La2MgTiO6 (P2_1/c): finding the strain along [100] under uniaxial stress that gives a chosen minimum direct gap

Which strain along [100] under uniaxial stress gives La2MgTiO6 (P2_1/c) a minimum direct gap of 3.08 eV, within 0.01 eV? To find out, we ran rVV10 calculations in VASP 6.6.1 at several settings. Structural relaxation had been done separately, with PBE, prior to the calculations reported here. The available settings for this search are 0, +1, +2 and +3 %, so the answer has to be taken from these alone.

We begin at 0 %, which yields 3.17 eV. Since the value from the first run is too high and that run already used the end of the range, every remaining candidate lies on one side. The next candidate, +2 %, gives 3.08 eV. The run at +2 % gives 3.08 eV, which meets the target of 3.08 eV. In total, two runs were needed.